We seek, among 10 crystals of space group Pmn2_1 that contain fluorine, a crystal whose minimum direct gap is 1.5 eV, to within 0.1 eV. Candidates are calculated one after another with rev-vdW-DF2 in VASP 6.6.1.

Previous calculations supply the volume per atom for all candidates. They are listed below.

```
candidate  volume per atom (Å³)
SiSnSe2F2                22.556
SrSiS2F2                 20.245
Ge2AsF                   20.622
SiPbS2F2                 20.573
SiSnS2F2                 20.481
Ge2NF                    14.685
SiSnTe2F2                26.755
Sn2PF                    24.038
MgPbF4                   13.087
MgSnF4                   12.808
```

Among crystals of space group Pmn2_1 that contain fluorine, a larger volume per atom has in earlier results mostly gone together with a smaller minimum direct gap. The search draws on this tendency.

The search starts with SrSiS2F2. The result is 2.7 eV. This is too high, so a crystal with a larger volume per atom comes next. It is SiSnSe2F2, with a volume per atom of 22.556 Å³, and it gives 1.5 eV. With this result the target is met within the tolerance. This crystal is the answer, and the search took two runs.